### Screening crystals of two elements for a target Young's modulus

Among 13 crystals of two elements, one with a Young's modulus of 72.92 GPa, within 8.00 GPa, is sought. Each candidate gets its own WC calculation in SIESTA.

The candidates, with volume per atom as known from earlier calculations:

| candidate | structure | volume per atom (Å³) |
|---|---|---|
| ZnAg3 | Cu3Au type | 16.090 |
| Si3Bi4 | P-43m | 31.071 |
| CoCu | R-3m | 10.955 |
| Al2S3 | R-3c | 17.402 |
| TaFe3 | Fm-3m | 12.472 |
| HgTe | rock salt | 26.412 |
| Al3Sn | Cmmm | 19.406 |
| PbTe | rock salt | 33.837 |
| Cd2Rh | P4/mmm | 20.465 |
| MgAl3 | Cmmm | 17.691 |
| CsBr | rock salt | 46.262 |
| Li2La | cubic Laves | 25.242 |
| NiO | P4_2/mmc | 9.573 |

For crystals of two elements, earlier calculations found a lower Young's modulus mostly where the volume per atom is larger. The next candidate is picked on that basis.

TaFe3 is calculated first and gives 231.28 GPa. The value lies above the target. A larger volume per atom is called for, and Si3Bi4, at 31.071 Å³, gives 46.35 GPa. The last two results give a linear estimate of about 28.399 Å³ for the volume per atom. Among the remaining crystals HgTe is closest, at 26.412 Å³. It gives 65.11 GPa. Found after three runs: this crystal is within the tolerance of the target value.